Finding the biaxial strain in the (0001) plane at which Hf2Se3S (P3m1) reaches a wanted density

We look for the biaxial strain in the (0001) plane at which Hf2Se3S (P3m1) has a density of 7.190 g/cm³ (to within 0.020 g/cm³), using MACE-MPA-0+D3(BJ) in MACE. Runs can be performed at -2, -1, 0, +1 and +2 %, but not at any intermediate setting.

Our first run is at 0 % and gives 7.428 g/cm³. So far the value is too high. We know that stretching a crystal usually lowers its density, so the search continues with +1 % and obtains 7.305 g/cm³. Drawing a straight line through the latest two points puts the target near +1.9 %. At +2 %, the closest setting, the result is 7.184 g/cm³. This is within the tolerance, so the search ends here after three runs.